# A target Debye temperature among crystals that contain aluminium

Which of 9 crystals that contain aluminium has a Debye temperature of 296 K, within 6 K? The Debye temperature is calculated with PET-MAD-S 1.6 in UPET for one candidate at a time. The following table gives the known mean atomic mass of every candidate.

<table>
<tr><th>candidate</th><th>structure</th><th>mean atomic mass (u)</th></tr>
<tr><td>AlGa3Sb3P</td><td>Pmm2</td><td>79.1</td></tr>
<tr><td>AlGaIn4As6</td><td>Cm</td><td>83.8</td></tr>
<tr><td>TaAlRu</td><td>Amm2</td><td>103.0</td></tr>
<tr><td>Al3InSb2P2</td><td>Pmm2</td><td>62.7</td></tr>
<tr><td>AlGa2N3</td><td>Immm</td><td>34.7</td></tr>
<tr><td>Al3GaPd4</td><td>R3</td><td>72.0</td></tr>
<tr><td>HfAl2</td><td>P6/mmm</td><td>77.5</td></tr>
<tr><td>AlGa3In2Sb6</td><td>P3m1</td><td>99.7</td></tr>
<tr><td>Al6SbAs2P3</td><td>Pm</td><td>43.9</td></tr>
</table>

Among crystals that contain aluminium, a higher mean atomic mass mostly goes with a smaller value of Debye temperature, according to earlier results. The search makes use of this.

First, HfAl2 is calculated, giving a Debye temperature of 394 K.

The result lies above the target. The search therefore moves to AlGaIn4As6, whose mean atomic mass is higher at 83.8 u, and obtains 265 K.

A linear estimate from the last two results puts the target near a mean atomic mass of 82.3 u. The nearest remaining candidate is AlGa3Sb3P (79.1 u), which yields 292 K.

This crystal matches the target 296 K, so the search stops here after three runs.